Target product of resistivity and mean free path of V (bcc): scan in pressure

Target: product of resistivity and mean free path of V (bcc) equal to 3.061 ×10⁻¹⁶ Ω m² (tolerance 0.008 ×10⁻¹⁶ Ω m²). Varied: pressure. Method: LDA, VASP 6.6.1. Runs exist for 0, 4, 8, 12 and 16 GPa only. Other settings are not covered.

A first calculation at 0 GPa gives 3.229 ×10⁻¹⁶ Ω m². After the first run, at a boundary setting, the value exceeded the target. The search continues on the one remaining side with 8 GPa, which yields 3.140 ×10⁻¹⁶ Ω m². From the last two points, a straight line predicts the target at about 15.1 GPa. Running at 16 GPa, the nearest available value, gives 3.059 ×10⁻¹⁶ Ω m². This is within the tolerance, and the search ends.